# Finding the biaxial strain in the (100) plane that gives ZnBeTeSe (Pmm2) a wanted volume per atom

We want the volume per atom of ZnBeTeSe (Pmm2) to be 21.87 Å³, within 0.07 Å³, and vary the biaxial strain in the (100) plane to get there. The calculations use LDA in SIESTA. The available settings are 0, +1.2, +2.4 and +3.6 %. Runs at other values are not possible.

At 0 % the result is 21.39 Å³. The value so far is too low. Since stretching a crystal usually gives it more volume, the next setting should lie on the side that corrects this, so the next run uses +1.2 %. It gives 21.84 Å³. The result falls within the tolerance. No further runs are needed.